**Choosing the biaxial strain in the (0001) plane that gives Ge2As2Te5 (P-3m1) a wanted volume per atom**

For Ge2As2Te5 (P-3m1), where does the volume per atom hit 26.9 Å³, to within 0.1 Å³, as we vary the biaxial strain in the (0001) plane? We find out with rev-vdW-DF2 in VASP. Keep in mind, though, that runs are possible at -3, -2, -1 and 0 % and nowhere in between.

We start at 0 %, which gives 27.6 Å³. The value so far is too high, and since stretching a crystal usually gives it more volume, the next setting to try is −1 %, which gives 27.4 Å³.

Following a straight line through the last two results lands us near −3.5 %. Running at the closest setting, −3 %, we get 26.9 Å³. So we have hit the target of 26.9 Å³ within the tolerance, and it took three runs in total.